We look for the thickness of a film with (11-20) faces that brings the minimum direct gap of ScZn2Te3H (P-6m2) to 1.10 eV (tolerance 0.02 eV), calculating with r2SCAN in the unnamed plane-wave code. The structures come from an earlier relaxation with PBEsol. Calculations can be done at 3.9, 5.8, 7.8 and 9.7 Å and at no other setting.

A first run at 7.8 Å comes out at 0.97 eV.

That falls short of the target. A second run at 9.7 Å should show the direction, and it gives 0.75 eV.

That step made things worse. Going the other way, to 3.9 Å, gives 1.11 eV.

That matches 1.10 eV within the tolerance, so no more runs are needed.